Screening crystals that contain tin for a particular maximum zone-centre phonon frequency without LO shift

Among 10 crystals that contain tin, the search is for a crystal with a maximum zone-centre phonon frequency without LO shift of 1103.54 cm⁻¹, allowing 8.00 cm⁻¹. Each candidate's maximum zone-centre phonon frequency without LO shift is computed in turn with rigid-ion Morse in LAMMPS.

For each candidate, the mean nearest-neighbour distance is already known from previous calculations:

| candidate | mean nearest-neighbour distance (Å) |
|---|---|
| BaCaTiSnO6 (I-4) | 2.116 |
| Ca2SnO4 (Pbam) | 2.131 |
| Mg4TiSnO8 (F-43m) | 1.923 |
| BaCaSn2O6 (Imm2) | 2.153 |
| Ti2Sn3O10 (P-42_1m) | 1.992 |
| SnSiO4 (P-3m1) | 1.732 |
| Li2Sn2O5 (Ccc2) | 1.912 |
| SiGeSnO6 (P2) | 1.675 |
| Ca2TiSnO6 (I4/m) | 2.056 |
| Mg4GeSnO8 (P3m1) | 1.870 |

In crystals that contain tin, as earlier calculations show, a larger mean nearest-neighbour distance mostly coincides with a lower maximum zone-centre phonon frequency without LO shift. The search takes this tendency as its guide.

The search starts with Mg4TiSnO8, which gives 847.95 cm⁻¹.

With the value below the target, SnSiO4 is chosen for its smaller mean nearest-neighbour distance of 1.732 Å. Its result is 1099.93 cm⁻¹.

With this value close to 1103.54 cm⁻¹, the search has found its crystal after two runs.